# SiGe (zinc blende): biaxial strain in the (110) plane needed for a chosen minimum direct gap

For SiGe (zinc blende), the biaxial strain in the (110) plane is varied until the minimum direct gap is 2.2 eV within 0.1 eV. Each run is a G0W0@PBEsol calculation in VASP 6.6.1. The crystal structures had been relaxed with PBEsol before these calculations. Possible settings: 0, +1.2, +2.4 and +3.6 % only.

Run one is at 0 % and gives 2.6 eV.

Since the first run was at the end of the range and already came out too high, the search can move in one direction only. +1.2 % gives 2.2 eV. Close enough to 2.2 eV, and the search stops here.